### Which of the crystals of space group P4/mmm that contain oxygen has the wanted volume per atom

We search 14 crystals of space group P4/mmm that contain oxygen for a volume per atom of 15.120 Å³, within 0.100 Å³. Candidates are calculated one by one with r2SCAN+rVV10 in the unnamed plane-wave code. The mean atomic mass of every candidate is known in advance. It is listed below.

| candidate | mean atomic mass (u) |
|---|---|
| KLaSn2O6 | 51.1 |
| Sr2ZrTiO6 | 41.0 |
| Ca3MgO4 | 26.1 |
| TaPb2BiO6 | 90.0 |
| Ba2NbInO6 | 57.8 |
| BaHf2PbO6 | 79.8 |
| Sr2HfSnO6 | 56.8 |
| Mg2ZrTiO6 | 28.4 |
| HfTiPb2O6 | 73.7 |
| Ca2ZrTiO6 | 31.5 |
| CaSn2PbO6 | 58.1 |
| Ba2ZrTiO6 | 51.0 |
| Ba6GaBiO2 | 113.5 |
| Ca2TaBiO6 | 56.6 |

In crystals of space group P4/mmm that contain oxygen, a higher mean atomic mass tends to come with a larger volume per atom. Earlier results show this, and it steers the next pick.

We start with Ba2ZrTiO6, which gives 13.726 Å³.

That is too low. So we take a crystal with a higher mean atomic mass: CaSn2PbO6, at 58.1 u. It gives 13.135 Å³.

The rule of thumb failed for CaSn2PbO6. Its result is further from the target, so mean atomic mass is not the whole story. The search continues. Since the value is too low, the next candidate has a higher mean atomic mass. That is HfTiPb2O6, with 73.7 u. Its result is 13.022 Å³.

The result for HfTiPb2O6 moved away from the target, against the rule of thumb. So mean atomic mass is not all that counts. The search goes on. Since the value is too low, the next candidate has a higher mean atomic mass. That is BaHf2PbO6, with 79.8 u. Its result is 14.220 Å³.

A straight line through the last two results puts the target at a mean atomic mass of about 84.4 u. The closest remaining candidate is TaPb2BiO6, at 90.0 u. It gives 15.064 Å³.

That matches the target of 15.120 Å³. The search ends here.